## Selecting one of the films that contain nitrogen by its ionisation energy

Our task is to find, among 10 films that contain nitrogen, a crystal whose ionisation energy equals 6.616 eV within 0.100 eV. Calculations with revPBE in GPAW 26.7.0 are carried out for one candidate at a time. Before these calculations, the structures were relaxed with a different method, PBEsol. Earlier work has established the band gap of all candidates. The values are as follows.

```
candidate      crystal structure                     film  band gap (eV)
ScInN2(110)               P4/mmm                    9.1 Å            0.1
Sc2Al3N5(001)                  –  10 Å, Sc at the surface            0.5
Sc2GaN3(010)                Immm                    4.5 Å            1.3
SiGeN2O(001)                P2_1                    4.8 Å            2.6
Ge3N4(0001)               P6_3/m                    7.7 Å            0.9
Sc3Al2N5(001)                  –  11 Å, Al at the surface            0.3
Si2GeN4(010)              P2_1/m                    7.4 Å            1.1
BN(11-20)               wurtzite                   12.7 Å            4.1
AlN(11-20)              wurtzite                    4.7 Å            2.2
Sc3In2N5(001)                  –  11 Å, In at the surface            0.2
```

Among films that contain nitrogen, a larger band gap has mostly gone together with a higher ionisation energy in earlier results. We use this tendency to choose among the candidates.

The first candidate is Sc2Al3N5(001). Its ionisation energy comes out as 2.281 eV. Since the value is too low, the next candidate should have a larger band gap. We choose BN(11-20) (4.1 eV), which gives 6.557 eV. The result matches the target of 6.616 eV within the tolerance, so this is the crystal we were looking for.